I search for the share of Ge replaced by Si that brings the shear modulus of Ge3N4 (I-43d) to 136 GPa ± 2 GPa, calculating with PBEsol in the unnamed plane-wave code. Available settings: 0, 16.7, 50, 83.3 and 100 %. Calculations at other settings are not possible.

At 50 %, the result is 121 GPa. The value falls short of the target. With only one run I cannot tell which way to go, so I try 0 %, which gives 100 GPa. A straight line through the last two runs reaches the target at about 86 %. The nearest available setting is 83.3 %, which gives 137 GPa. The value is close enough to 136 GPa, so I end the search after three runs.

I summarise all of these runs in the following table, in the order made.

| share replaced (%) | shear modulus (GPa) |
|---|---|
| 50 | 121 |
| 0 | 100 |
| 83.3 | 137 |